Finding the share of V replaced by Nb that gives HfV3O8 (Pmmm) the wanted mean nearest-neighbour distance

The aim was to find the share of V replaced by Nb at which HfV3O8 (Pmmm) has a mean nearest-neighbour distance of 1.9618 Å, to within 0.0050 Å, using PBEsol calculations in SIESTA. Calculations are available only at 0, 33.3, 66.7 and 100 %, so the answer is limited to these settings.

The search began at 100 %, where the value is 2.0293 Å. With the first run at an extreme setting giving too high a value, there was only one way to go, and 33.3 % was run next, giving 1.9645 Å. That is close enough to the target, 1.9618 Å, and the search stops here after two runs.